At what pressure does PtSn2Se6 (P-3m1) have a change in volume per atom of −8.076 %, within 0.300 %? This is determined by calculation, using PBE+D3(BJ) in VASP 6.6.1. Calculations can only be run at the following settings: 1.5, 3, 4.5 and 6 GPa.

The initial run was made at 6 GPa and gave −10.005 %. The initial run was made at a limit of the range, and its value is below the target. With only one side left to explore, the next run is 3 GPa. The result is −6.037 %. On a linear estimate the target lies at roughly 4.5 GPa, so the next run was at 4.5 GPa. It gives −8.175 %. This meets the target of −8.076 % within tolerance. The search is complete after three runs.

A complete record of the runs, in order of execution, is given in the table below.

```json
[
  {"pressure (GPa)": 6, "change in volume (%)": -10.005},
  {"pressure (GPa)": 3, "change in volume (%)": -6.037},
  {"pressure (GPa)": 4.5, "change in volume (%)": -8.175}
]
```